# Ga3As2P (P3m1): volume per atom controlled by share of Ga replaced by Al

Which share of Ga replaced by Al gives Ga3As2P (P3m1) a volume per atom of 22.833 Å³, to within 0.020 Å³? PBE runs in GPAW settle this. The accessible settings are limited to 0, 33.3, 66.7, 77.8 and 100 %.

A first run at 33.3 % yields 22.906 Å³.

Since the value is too high and the direction is not yet known, the next run is at 77.8 %. It gives 22.744 Å³.

A straight line through the last two runs reaches the target at about 53 %. The nearest available setting is 66.7 %, which gives 22.782 Å³.

The target 22.833 Å³ lies between the results of the neighbouring settings 33.3 % and 66.7 %, yet both miss the tolerance. Closest: 66.7 %, giving 22.782 Å³. Linear interpolation puts the target at about 53 %.